To find the biaxial strain in the (0001) plane at which the minimum direct gap of MgZnSn2O6 (R3) comes to 2.15 eV (within 0.01 eV), I did a series of PBEsol calculations with the unnamed code. Only -1.5, -0.75, 0, +0.75 and +1.5 % are available as settings for these runs.

The first run, at 0 %, gave 2.08 eV.

Since the value was too low and a single run gives no direction, I tried +0.75 % next and got 2.01 eV.

A straight line through the last two runs reaches the target at about −0.75 %. The nearest setting available is −0.75 %, which gave 2.13 eV.

The step was in the right direction but too short, so the next run was at −1.5 %, giving 2.18 eV.

Neither of the adjacent settings −1.5 % and −0.75 % gets within the tolerance, although 2.15 eV lies between what they give. The best of them is −0.75 %, with 2.13 eV. By linear interpolation the target would be reached at about −1.05 %, which is not one of the available settings.

Below is a table of all the runs described above, in the order I made them.

| strain (%) | minimum direct gap (eV) |
|---|---|
| 0 | 2.08 |
| 0.75 | 2.01 |
| −0.75 | 2.13 |
| −1.5 | 2.18 |